### Selecting from crystals that contain zirconium a crystal of given effective electron mass

Which of 17 crystals that contain zirconium has an effective electron mass of 0.484 mₑ, within 0.040 mₑ? Calculations with PBE in CP2K 2026.2 answer this, one candidate at a time. All structures had first been relaxed with PBEsol, and the present calculations were carried out on these relaxed structures.

For each of the candidates, the band gap has been determined in previous calculations. The values are as follows.

| candidate | structure | band gap (eV) |
|---|---|---|
| Zr3Si3N8 | C2 | 1.5 |
| Zr2SiSnO8 | Cmm2 | 2.8 |
| Zr2TiGeO8 | C2/m | 1.5 |
| ZrTiN2O | Cm | 1.2 |
| ZrTiGe2O6 | Pmm2 | 1.6 |
| MgZrO3 | Pnma | 4.1 |
| BaSrZr2O6 | R3m | 3.3 |
| ZrHfSi2Ge4O16 | C2/m | 1.7 |
| Ba3ZrSn2O9 | P4/mmm | 1.4 |
| Zr3HfS8 | Amm2 | 0.8 |
| ZrHf3O8 | I-42m | 4.5 |
| ZrHfGe2O8 | Pmm2 | 1.1 |
| Ca2ZrTiO6 | R3m | 2.9 |
| BaSrZr2O6 | Imm2 | 3.6 |
| CaZr2PbO6 | P4mm | 2.9 |
| MgZrN2 | Ima2 | 0.3 |
| ZrHfO4 | I4_1/a | 4.4 |

Among crystals that contain zirconium, a larger band gap has mostly gone together with a larger effective electron mass in earlier results. The search makes use of this tendency.

A first calculation, for BaSrZr2O6 (R3m), gives 0.563 mₑ.

This is too high, so a crystal with a smaller band gap comes next: Ca2ZrTiO6, whose band gap is 2.9 eV. It gives 1.126 mₑ.

That Ca2ZrTiO6 moves the result away from the target runs against the rule of thumb and indicates that more than the band gap is involved. The search continues from here. Since the result exceeds the target, we turn to a smaller band gap and take MgZrN2, with 0.3 eV, which gives 0.475 mₑ.

That agrees with 0.484 mₑ within the tolerance, so this crystal is the one we were looking for.